KSbF6 (Fm-3m): matching a target volume per atom by varying the strain along [001] under uniaxial stress

The task was to set the strain along [001] under uniaxial stress so that KSbF6 (Fm-3m) had a volume per atom of 22.923 Å³, within 0.020 Å³. Calculations with PET-MAD-S 1.6+D3(BJ) in UPET answered it. The answer had to come from runs at 0, +0.5, +1 and +1.5 %. Those were the only settings allowed.

The first run was at 0 %. It gave 22.596 Å³. So far the result was too low. It is known that stretching a crystal usually gives it more volume. That pointed to +0.5 % as the next setting. The run gave 22.708 Å³.

Fitting a straight line to the last two points gave about +1.46 %. At +1.5 %, the nearest available setting, the value was 22.934 Å³. That met the tolerance. The search was over after three runs.